Which biaxial strain in the (001) plane gives W2MoO9 (Cmmm) a minimum direct gap of 2.25 eV, to within 0.01 eV? We find out by calculating with HSE06@PBE in GPAW. Before these calculations, we relax the crystal structures with a different method, PBE. The runs are limited to 0, +1.2, +2.4 and +3.6 %, and nothing in between.

Running first at 0 %, we get 2.55 eV. Starting at an end of the range, we get a value that is too high. That leaves one direction to search in. +1.2 % comes next and gives 2.46 eV. A straight line through our last two results says about +4.0 %. We pick +3.6 %, the setting nearest to it, and get 2.25 eV. We are within the tolerance now, so we can stop. In total it takes three runs.